Here the pressure is varied until the lattice parameter a of SrSn2PbO6 (P-6m2) comes to 5.566 Å, allowing 0.007 Å either way. Each run is a PBEsol calculation in CP2K 2026.2. The set of settings is fixed at 0, 1.5, 3 and 6 GPa, and runs outside that set are not possible.

Starting at 1.5 GPa, the calculation gives 5.668 Å. Here it helps to recall that pressure usually shortens the lattice parameters. The value is currently too high, so the next run uses 3 GPa and gives 5.629 Å. Drawing a straight line through the last two points puts the target near 5.4 GPa. I used 6 GPa, the closest available setting, and got 5.562 Å. That falls within the tolerance around the target, which ends the search.